The goal is a crystal with a Young's modulus of 291 GPa, within 10 GPa, from a pool of 13 crystals of three elements. Calculations with PET-OMat-S, run in UPET, check the candidates one by one.

From earlier calculations, the mean nearest-neighbour distance of each candidate is already known:

```
candidate,mean nearest-neighbour distance (Å)
Mo3AsP2 (P-62c),2.4764
CoAgGe2 (Pmc2_1),2.4419
NiPtRu2 (P3m1),2.5846
MnNi2Sb (Heusler),2.6203
GaCuAg (P3m1),2.6439
Zr3WN4 (Pm-3m),2.2647
W3MoO12 (P4/mmm),1.9204
W2SO9 (Cmmm),1.7888
LaGa3Rh (I4mm),2.6311
Fe2CoPb (F-43m),2.6397
CaZn3Ga (I4mm),2.6778
Sc2InN3 (P-3m1),2.2738
CuPd5Sn2 (Pmm2),2.7659
```

A pattern from earlier results for crystals of three elements helps here: those whose mean nearest-neighbour distance is larger mostly have a Young's modulus that is lower.

1. We begin with Fe2CoPb. Its Young's modulus comes out as 119 GPa.
2. The value falls short, which calls for a smaller mean nearest-neighbour distance. Next comes Zr3WN4, with 2.2647 Å, and it yields 285 GPa.

This crystal meets the target, and the search stops here.